To identify which of 13 crystals of space group Pm reaches a mean nearest-neighbour distance of 2.88 Å within 0.04 Å, the mean nearest-neighbour distance is calculated candidate by candidate with PET-MAD-S 1.6+D3(BJ) as implemented in UPET. The following table gives the mean atomic mass of every candidate, which is known in advance.

| candidate | mean atomic mass (u) |
|---|---|
| W4SeS7 | 86.6 |
| YAl2Ga4InN8 | 40.5 |
| Ga2In2SbAsP2 | 78.5 |
| GaInAsP | 72.6 |
| Mg7CdTe2Se2S4 | 51.5 |
| Bi3SbTe5Se | 146.6 |
| Ga6SbAsP4 | 61.6 |
| Y4AlGa3N8 | 44.0 |
| TaNbO5 | 50.6 |
| Al3Ga2InAs6 | 65.4 |
| Cd3HgS4 | 83.3 |
| Cd3HgSe4 | 106.7 |
| Sc2InBiTe6 | 117.9 |

Earlier results indicate that, within crystals of space group Pm, the mean nearest-neighbour distance mostly rises with the mean atomic mass: those with a higher mean atomic mass have a larger mean nearest-neighbour distance. The search was directed on this basis.

For Cd3HgS4, the first crystal calculated, the mean nearest-neighbour distance comes out as 2.53 Å. The value is too low, and Sc2InBiTe6, having a higher mean atomic mass of 117.9 u, is therefore examined. It gives 2.90 Å. This crystal meets the target within the tolerance and is thus the one being looked for.